At what biaxial strain in the (001) plane does ZrHf3Ti2N6 (C2/m) have an in-plane stress of -4.949 GPa, within 0.700 GPa? Calculations with PET-OMat-S in UPET 0.3.1 answer this. The data cover the settings -1.6, -0.8, +0.8 and +1.6 % and no others.

A first calculation at +1.6 % returns 6.507 GPa. Given that more stretching needs more tensile stress, and that the present result is too high, the search continues with +0.8 %. The value there is 3.300 GPa.

Drawing a straight line through the two latest results puts the target near -1.26 %. At -1.6 %, the nearest setting, the result is -7.153 GPa. A straight line through the last two runs reaches the target at about -1.09 %. The nearest available setting is -0.8 %, which gives -3.482 GPa. Settings -1.6 % and -0.8 % sit next to each other, and their results enclose -4.949 GPa without either falling within the tolerance. Closest is -0.8 %, giving -3.482 GPa. A linear estimate puts the target at about -1.12 %.

In the table that follows, each run is given in the order it was carried out.

```
strain (%),in-plane stress (GPa)
1.6,6.507
0.8,3.300
-1.6,-7.153
-0.8,-3.482
```